WMo (Ama2): determination of the biaxial strain in the (010) plane that yields a target volume per atom

It is to be determined at which biaxial strain in the (010) plane the volume per atom of WMo (Ama2) reaches 15.664 Å³, within 0.020 Å³. This is answered by calculations with PBEsol in VASP. The available settings are limited to -0.8, 0, +0.8 and +1.6 %, and no runs are possible at other values.

The first run is made at 0 % and gives 15.793 Å³. The value obtained so far is too high. Since stretching a crystal usually gives it more volume, the next run is made with -0.8 %, which gives 15.660 Å³. The target is thereby met within the tolerance, so no further runs are made. For a result of exactly 15.664 Å³, interpolation between the runs gives a setting of approximately -0.776 %.